Our question: at what strain along [111] under uniaxial stress does the volume per atom of Ni (fcc) reach 10.36 Å³, within 0.01 Å³? We answer it with PBEsol calculations in VASP 6.6.1. Our choice is limited to -1.5, -0.75, 0, +0.75 and +1.5 %. Any other setting is outside what we can compute.

The first run is at +1.5 %. It gives 10.45 Å³. So far the value is too high. Since stretching a crystal usually gives it more volume, the search moves to 0 %. That run gives 10.37 Å³. That meets the tolerance. No further runs are needed.